At which biaxial strain in the (001) plane does the minimum direct gap of Mg2TeSe (I-42d) come to 1.934 eV, within 0.010 eV? We answer this with PBEsol+SOC runs in VASP 6.6.1. We take structures that were relaxed beforehand with r2SCAN, not with the method of these calculations. The only settings we can calculate are -2.4, -1.2, 0, +1.2 and +2.4 %.

We start at 0 % and get 2.043 eV. Above target, direction unknown. Second run at -2.4 %: 2.128 eV.

From the last two runs a straight line gives roughly +3.1 %. We take +2.4 % as the nearest setting. Result: 1.934 eV. That lies close enough to 1.934 eV, and the search ends after three runs.

Here are the runs from this entry, in the order they ran.

```
strain (%)  minimum direct gap (eV)
0                             2.043
-2.4                          2.128
2.4                           1.934
```